The goal is a uniaxial stress of 3.0 GPa, within 0.3 GPa, for FeNi (P4/mmm). The setting to adjust is the strain along [001] under uniaxial stress, and each run uses EAM in LAMMPS. For this exercise, the available settings are limited to -2.4, -1.2, +1.2 and +2.4 %.

We start at -1.2 % and obtain -1.2 GPa. So far the result is too low, and it is known that more stretching needs more tensile stress. The search therefore continues with +1.2 % and obtains 1.4 GPa. Next, a linear estimate from the last two runs gives about +2.7 %, so the run is made at +2.4 %. It gives 3.1 GPa. That is close enough to 3.0 GPa to lie within the tolerance, so the search stops after three runs.